From a pool of 12 crystals that contain indium, one candidate at a time is calculated with PET-OMat-S in UPET 0.3.1, with the goal of finding a density of 7.645 g/cm³ to within 0.200 g/cm³.

Each candidate is listed below together with its mean atomic mass, which is known beforehand.

```json
[
  {"candidate": "Al3Ga2In3N8 (Cm)", "mean atomic mass (u)": 42.3},
  {"candidate": "InCd3 (Cu3Au type)", "mean atomic mass (u)": 113.0},
  {"candidate": "InCoAgPd (P3m1)", "mean atomic mass (u)": 97.0},
  {"candidate": "Al2In2As3P (P1)", "mean atomic mass (u)": 67.4},
  {"candidate": "AlIn2Sb3 (I-4m2)", "mean atomic mass (u)": 103.7},
  {"candidate": "LaInGe (P-6m2)", "mean atomic mass (u)": 108.8},
  {"candidate": "LaAlInAu3 (P2/m)", "mean atomic mass (u)": 145.3},
  {"candidate": "Sc3In4BN8 (P3m1)", "mean atomic mass (u)": 44.8},
  {"candidate": "GaInCo6N2 (P4/mmm)", "mean atomic mass (u)": 56.6},
  {"candidate": "AlGaInP3 (Pmm2)", "mean atomic mass (u)": 50.7},
  {"candidate": "Ga2In2BiAs3 (P3m1)", "mean atomic mass (u)": 100.4},
  {"candidate": "Al2In4As3P3 (Pmm2)", "mean atomic mass (u)": 69.2}
]
```

Previous results for crystals that contain indium reveal a positive correlation: those with a higher mean atomic mass mostly exhibit a higher density. This informs the order of evaluation.

Sc3In4BN8 is calculated first and gives 5.171 g/cm³.

With the value too low, a higher mean atomic mass is sought, and Al2In2As3P (67.4 u) is selected. It returns 4.377 g/cm³.

For Al2In2As3P, the value departed from the target rather than approaching it, which shows that the mean atomic mass is not the sole factor. Further candidates are considered. With the value too low, a higher mean atomic mass is sought, and LaInGe (108.8 u) is selected. It returns 6.762 g/cm³.

A linear estimate based on the two latest results gives a mean atomic mass of about 124.1 u. The closest remaining crystal, InCd3 (113.0 u), yields 7.747 g/cm³.

This crystal thus satisfies the target, and the search ends after four runs in total.